# Searching crystals that contain arsenic for a given volume per atom

Question: which of 13 crystals that contain arsenic has a volume per atom of 11.97 Å³, within 0.80 Å³? The volume per atom is calculated with PBE in VASP, one candidate at a time. Candidates and their known mean atomic mass:

| candidate | structure | mean atomic mass (u) |
|---|---|---|
| CaAl2InAs | P3m1 | 57 |
| AlSbAsP | Pmm2 | 64 |
| Al2Ga3As3N2 | Imm2 | 52 |
| NaSr2MnAs3 | Cm | 68 |
| Cd2AsF | P-6m2 | 80 |
| CsHg4As3 | P4/mmm | 145 |
| Sr3As4P2I4 | P3m1 | 87 |
| Ga2In2Sb3As | Pm | 101 |
| GaSbAsP | Pm | 74 |
| Al4In3As6P | Cm | 67 |
| Fe7AsP6 | Cmc2_1 | 47 |
| In4SbAsP2 | I-42m | 90 |
| K2Ca2BiAs | P4mm | 74 |

The choice rests on earlier results for crystals that contain arsenic. In these, the mean atomic mass and the volume per atom mostly rise together.

GaSbAsP is calculated first. It gives 25.79 Å³.

Since the result is too high, the next candidate has a lower mean atomic mass. This is Al2Ga3As3N2, with 52 u. Its result: 17.97 Å³.

The result is above the target. So the next pick is Fe7AsP6, with a lower mean atomic mass of 47 u. It gives 11.83 Å³.

The result is within the tolerance. The search ends with this crystal.